The aim is to find, among 13 films with (11-20) faces, a crystal whose ionisation energy is 5.224 eV to within 0.100 eV. Each candidate is calculated in turn with PBE using Quantum ESPRESSO.

Earlier calculations already give the band gap for every candidate, as listed here:

| candidate | crystal structure | film | band gap (eV) |
|---|---|---|---|
| Ga2AsN(11-20) | P3m1 | 3.6 Å | 2.007 |
| AlGa2SbAs2(11-20) | P3m1 | 10.4 Å | 0.745 |
| ZnSnO3(11-20) | R3c | 5.4 Å | 1.166 |
| GaAlAs2(11-20) | R3m | 6.1 Å | 0.350 |
| PbSb2O6(11-20) | P-31m | 8.1 Å | 2.274 |
| Ca2TeSe(11-20) | R-3m | 8.7 Å | 1.853 |
| GaP(11-20) | wurtzite | 7.8 Å | 1.750 |
| MgZnTe2(11-20) | P3m1 | 8.9 Å | 2.176 |
| Pb3Se2S(11-20) | P-3m1 | 4.3 Å | 1.644 |
| GaAlSb2(11-20) | P3m1 | 11.0 Å | 0.952 |
| SiGeSn2(11-20) | R3m | 4.3 Å, H-capped | 1.633 |
| HgCdSe2(11-20) | P3m1 | 4.4 Å | 1.707 |
| PbAs2O6(11-20) | P-31m | 7.5 Å | 2.889 |

In earlier results for films with (11-20) faces, those with a larger band gap have mostly had a higher ionisation energy as well, and this guides the choice here.

1. ZnSnO3(11-20) was calculated first and gives an ionisation energy of 6.795 eV.
2. The result is too high, so a crystal whose band gap is smaller comes next. That is GaAlAs2(11-20) (0.350 eV), which gives 5.183 eV.

Since this meets the target value 5.224 eV, the search is finished.